## Electron affinity among films that contain arsenic

The question here is which of 9 films that contain arsenic reaches an electron affinity of 4.130 eV, give or take 0.030 eV. We calculated the electron affinity one candidate at a time, using optB86b-vdW in VASP. All crystal structures come from an earlier relaxation with PBEsol. For each candidate, the band gap is known from previous calculations:

| candidate | crystal structure | film | band gap (eV) |
|---|---|---|---|
| Al6SbAsP4(100) | – | 8 Å, Sb at the surface | 1.19 |
| LiAsSe2(110) | C2/m | 5.4 Å | 0.43 |
| GaInAsN(11-20) | P3m1 | 5.6 Å | 0.43 |
| AlTlAsP(11-20) | P3m1 | 4.1 Å | 1.63 |
| Al3AsP2(100) | – | 8 Å, As at the surface | 1.31 |
| Al6AsP4N(100) | – | 8 Å, N at the surface | 1.33 |
| AlInAs2(11-20) | R3m | 12.5 Å | 1.03 |
| Ga2AsN(11-20) | P3m1 | 7.1 Å | 0.59 |
| Zn7Al7As2P5S7(11-20) | – | 13 Å, As at the surface | 1.77 |

Earlier results for films that contain arsenic show that those with a larger band gap mostly have a smaller electron affinity. We used this to guide which candidate to try.

1. First we calculated Al3AsP2(100): 4.478 eV.
2. This is too high, so next we tried a crystal with a larger band gap: Zn7Al7As2P5S7(11-20), whose band gap is 1.77 eV. It gives 4.116 eV.

This matches 4.130 eV within the tolerance, so the search is over.